# Target c-axis Drude plasma energy across crystals of three elements

The aim is to find, among 11 crystals of three elements, one with a c-axis Drude plasma energy of 7.73 eV, within 0.20 eV. Candidates are calculated one by one with r2SCAN in the unnamed code.

For each candidate, the Fermi velocity from earlier calculations is as follows:

| candidate | structure | mean Fermi velocity (×10⁵ m/s) |
|---|---|---|
| Mo2SiC | P-6m2 | 4.51 |
| In2CuAu | P-3m1 | 10.33 |
| Nb2AsP | P-6m2 | 3.43 |
| ZrMoN | P3m1 | 5.72 |
| TaWMo | P3m1 | 7.48 |
| Zr2CN | P4/mmm | 8.53 |
| ZrAlC2 | R-3m | 4.52 |
| TaRhRu2 | P4/mmm | 4.85 |
| GaMo2C | R3m | 4.82 |
| NbVB | P3m1 | 3.54 |
| Cu2AgRh | P4/mmm | 4.77 |

The choice draws on earlier results for crystals of three elements: there, a higher Fermi velocity usually comes with a higher c-axis Drude plasma energy.

The search starts with ZrAlC2, which gives 5.24 eV. A higher Fermi velocity should raise the result, so TaWMo (7.48 ×10⁵ m/s) follows and gives 7.28 eV. Drawing a straight line through the two latest points gives a Fermi velocity near 8.13 ×10⁵ m/s, so Zr2CN (8.53 ×10⁵ m/s) is next. It gives 6.45 eV. The value of Zr2CN went the wrong way, so the Fermi velocity does not settle the result on its own. The search continues. A higher Fermi velocity should raise the result, so In2CuAu (10.33 ×10⁵ m/s) follows and gives 7.82 eV. This crystal is the one sought, and the search ends.